**Screening crystals of three elements for a target degree of spin polarisation near the Fermi level**

The task was to identify which of 11 crystals of three elements has a degree of spin polarisation near the Fermi level of 45.2 % within 4.0 %. The degree of spin polarisation near the Fermi level was computed successively for individual candidates with LAK in VASP 6.6.1. All structures used here were relaxed beforehand with r2SCAN. Below, each candidate is listed together with its known mean atomic mass.

```
candidate     structure  mean atomic mass (u)
HfVO4            P4/mmm                  48.9
VMnO3               R3c                  30.8
Sr2VO4           I4/mmm                  41.5
VSi4C5              R3m                  22.3
Mn4Ga5Ni         P4/mmm                  62.7
Hf3V2N5            Immm                  70.7
ZrCoF6            Fm-3m                  33.0
CoRhAs            P-62m                  78.9
AlCoRu     half-Heusler                  62.3
ZrVN2            P4/mmm                  42.5
V4CrN5             I4/m                  32.6
```

Among crystals of three elements, a higher mean atomic mass has mostly been found together with a lower degree of spin polarisation near the Fermi level in earlier results, and the selection of candidates was guided accordingly. The calculation for Sr2VO4, taken first, gives 99.6 %. Since the result is too high, Hf3V2N5, whose mean atomic mass is higher at 70.7 u, was calculated next, giving 45.0 %. As this value matches the target within the tolerance, the search ends with this crystal, after two runs in total.